My aim was to find a crystal among 13 crystals that contain tellurium with a band gap of 2.55 eV, allowing a deviation of 0.07 eV. Each candidate was calculated separately with HSE06@PBE in GPAW. All structures were taken from an earlier relaxation with PBEsol. The table below lists the mean atomic mass of each candidate, which was already known.

| candidate | structure | mean atomic mass (u) |
|---|---|---|
| AlInAg2Te4 | I-4 | 108.5 |
| Zn5Te2S3 | C2 | 67.8 |
| CaTeO4 | P6_222 | 38.6 |
| BaPbTe2 | P4/mmm | 149.9 |
| Cd3TeSeS | Pmm2 | 96.0 |
| MgZn3Te4 | P3m1 | 91.4 |
| KNaTe | Pnma | 63.2 |
| MgCd2Te3 | I-4m2 | 105.3 |
| Mg5HgTe2Se3S | Cm | 70.5 |
| GaBTeO2 | Cc | 48.0 |
| MgZnTeSe | P3m1 | 74.1 |
| KHgTe | C2/m | 122.4 |
| Zn2Pb2Te2SeS | P3m1 | 113.9 |

Earlier results for crystals that contain tellurium show that those with a higher mean atomic mass mostly have a smaller band gap. I used this to guide my choice.

The search started with KNaTe, whose band gap turned out to be 2.85 eV.

To bring the result down, I went to MgZnTeSe, which has a higher mean atomic mass (74.1 u). Its result was 2.54 eV.

This crystal matches the target of 2.55 eV within the tolerance, which ended my search.